# Selection of a crystal with a chosen Drude plasma energy from crystals of space group R3m

This search runs through 12 crystals of space group R3m to find a Drude plasma energy of 6.81 eV, allowing 0.10 eV. Calculations with r2SCAN in the unnamed code are done for one crystal at a time. For each candidate, the Fermi velocity is already available from previous calculations.

| candidate | mean Fermi velocity (×10⁵ m/s) |
|---|---|
| VWPC | 3.66 |
| HfNbC | 4.10 |
| VWCN | 4.69 |
| VWCS | 3.64 |
| WMoSi | 4.61 |
| Ti2GaN | 3.68 |
| TiTaCN | 6.75 |
| VMoC2 | 3.50 |
| ZrNbC | 4.07 |
| Zr2CN | 4.76 |
| NbVCS | 3.09 |
| HfTaCN | 7.83 |

For crystals of space group R3m, earlier results indicate that the Drude plasma energy is mostly higher where the Fermi velocity is higher. This serves as a guide.

Starting with VWCS, the result is 4.88 eV.

This is too low, so a crystal with a higher Fermi velocity is next: TiTaCN, with 6.75 ×10⁵ m/s. It gives 6.80 eV.

This is the crystal sought. The search ends after two runs.